The biaxial strain in the (0001) plane that gives HfSe2 (CdI2 type) a chosen mean nearest-neighbour distance

The target is a mean nearest-neighbour distance of 2.6349 Å for HfSe2 (CdI2 type), within 0.0005 Å. The setting to vary is biaxial strain in the (0001) plane. Each run uses LDA in SIESTA 5.4.2. The settings at which a calculation may be performed are restricted to -1.5, -1, -0.5 and 0 %.

The search begins at 0 %. There the value is 2.6418 Å. So far the result was too high. It is known that stretching a crystal usually moves its atoms apart. That pointed to −1 % as the next setting. The run gave 2.6347 Å. The target is 2.6349 Å, and this is within the tolerance. We stop here.